At which thickness of a film with (11-20) faces does the density of states near the Fermi level of NbN (NiAs type) reach 0.58 states/eV per atom, within 0.02 states/eV per atom? Calculations with r2SCAN in the unnamed plane-wave code answer this. We are restricted to the settings 4.5, 6, 7.5 and 8.9 Å, since these are the only ones for which calculations can be run.

A first calculation at 7.5 Å yields 0.37 states/eV per atom. The result falls short of the target. One run cannot show the direction, so we try 6 Å as well and obtain 0.57 states/eV per atom. This is close enough to the target, and no further run is needed.